Tuning the band gap of SiGe (Pmma) by thickness of a hydrogen-capped film with (001) faces

The question is which thickness of a hydrogen-capped film with (001) faces gives SiGe (Pmma) a band gap of 1.72 eV, within 0.07 eV. It was answered by calculations with HSE06@PBE in GPAW. Structures were relaxed with LDA first, and the properties were then calculated on those fixed structures with a different method. Calculations are available only at the following settings: 5.5, 11, 16.5 and 22 Å.

The search begins at 5.5 Å, which gives 2.61 eV. The first run sat at one end of the available settings and its value came out too high. That leaves only the settings on one side, so the next run uses 11 Å, which gives 1.73 eV. This is within the tolerance of the target, so the search stops here after two runs.